# Finding the share of Cd replaced by Hg that gives Zn2Cd3Te5 (Imm2) a chosen density

The task: find the share of Cd replaced by Hg at which Zn2Cd3Te5 (Imm2) has a density of 5.87 g/cm³, within 0.06 g/cm³. We calculate with MACE-MPA-0 in MACE. The answer has to come from a fixed set of settings, because runs are possible only at 0, 33.3, 66.7 and 100 %.

Our first setting is 0 %. It gives 5.43 g/cm³.
Our first choice is the setting at one end of the range, and the result is too low. Only one side is left to search. We continue with 33.3 %, which gives 5.86 g/cm³.
That value lies close enough to the target, 5.87 g/cm³, and we stop after two runs.